Which of 12 crystals that contain germanium has a minimum direct gap of 0.86 eV, within 0.10 eV? The minimum direct gap is calculated with TASK in GPAW, one candidate at a time. The crystal structures were relaxed beforehand with HSE06, a different method from the one used for the values here. Each candidate's mean atomic mass is known from the start and appears in the following table.

| candidate | mean atomic mass (u) |
|---|---|
| CdCu2GeSe2S2 (C2) | 66.8 |
| MgBe3Ge4P8 (C2) | 36.9 |
| MgCu2GeSe2S2 (C2) | 55.8 |
| SiGe (P-3m1) | 50.4 |
| CaCu2GeSe2S2 (C2) | 57.7 |
| ZnGeO3 (R-3) | 37.2 |
| SiGe (P-6m2) | 50.4 |
| Si3Ge3N8 (R3) | 29.6 |
| Mg2GeSnO6 (C2/m) | 33.6 |
| GeSe2 (I-42d) | 76.9 |
| ZnGeP2 (I-42d) | 50.0 |
| Mg2SiGeO6 (C2/m) | 24.5 |

Within crystals that contain germanium, the minimum direct gap has mostly been smaller where the mean atomic mass is higher, according to earlier results. This rule, limited to crystals that contain germanium, steers the choice of candidates.

1. First calculated is ZnGeO3, and the result is 4.30 eV.
2. Because this is too high, we try CdCu2GeSe2S2, which has a higher mean atomic mass (66.8 u), and obtain 0.92 eV.

This is close enough to 0.86 eV, so this crystal is the answer to the search.